# Among crystals of three elements, a crystal with a given minimum direct gap

To find which of 10 crystals of three elements reaches a minimum direct gap of 5.5 eV within 0.3 eV, calculations with DD-r2SCANH in VASP are made candidate by candidate. Before these calculations, the structures were relaxed with another method, r2SCAN+rVV10.

For every candidate the mean atomic mass is already known, as listed below.

```
candidate         mean atomic mass (u)
MgSn3O4 (Amm2)                    55.6
ZnSn3O4 (Amm2)                    60.7
Pb3Te2Se (P-3m1)                 159.3
Ge3Te2Se (P3m1)                   92.0
GePb5O8 (P-1)                     88.3
SnHCl2 (P2_1/c)                   47.7
HCCl2 (P2_1/c)                    21.0
SiHCl2 (P2_1/c)                   25.0
ZnH6C2 (P2_1/c)                   10.6
PbHCl2 (P2_1/c)                   69.8
```

Since earlier results for crystals of three elements show a higher mean atomic mass mostly going with a smaller minimum direct gap, the candidates are chosen accordingly.

The search starts with MgSn3O4, which gives 3.4 eV.

The value falls short, so the choice falls on a lower mean atomic mass: HCCl2 (21.0 u) yields 8.8 eV.

Linear estimation from the last two results suggests a mean atomic mass of about 42.1 u. Nearest among those left is SnHCl2, with 47.7 u, which gives 5.7 eV.

The crystal thus meets the target within the tolerance, and the search ended.